The goal was to identify which of 8 crystals of space group C2/m that contain oxygen has an effective hole mass of 2.3 mₑ to within 0.1 mₑ. For this purpose, the effective hole mass was calculated with r2SCAN in GPAW, one candidate after another. The candidates and their minimum direct gap, taken from earlier calculations, are summarised in the following table.

| candidate | minimum direct gap (eV) |
|---|---|
| V2Cd2O7 | 3.036 |
| ZnSn2O3 | 1.984 |
| Na2CO3 | 4.893 |
| Al4GeO8 | 4.829 |
| Tl2CO3 | 2.943 |
| Si3CO8 | 3.567 |
| Ba4NbInO8 | 3.310 |
| Y2Ti2O7 | 4.455 |

Earlier results for crystals of space group C2/m that contain oxygen show that those with a larger minimum direct gap mostly also have a larger effective hole mass, and this trend guided the choice among the candidates.

1. The initial calculation, for Al4GeO8, gives 4.4 mₑ.
2. This is above the target, so we turned to a crystal with a smaller minimum direct gap, namely Tl2CO3 (2.943 eV), which gives 2.3 mₑ.

With agreement within the tolerance, this crystal is the one sought, found after two runs.